### Finding the biaxial strain in the (001) plane that gives CoIr2Ru (C2/m) a chosen strain normal to the plane

For CoIr2Ru (C2/m), a strain normal to the plane of 0.509 % is targeted, with a tolerance of 0.100 %. The biaxial strain in the (001) plane is varied, and each setting is calculated with PBE in VASP. The search is restricted to -1.6, -0.8, +0.8 and +1.6 %, since runs are possible at these settings alone.

Starting at +0.8 %, the calculation returns -0.526 %. It is known that a crystal that is stretched in a plane usually gets thinner across it. With the current value too low, this fixes the side on which the next setting lies. The run at -1.6 % gave 1.120 %.

A straight line through the last two runs reaches the target at about -0.71 %. The nearest available setting is -0.8 %, which gives 0.547 %. This value is within the tolerance. The search ends after three runs.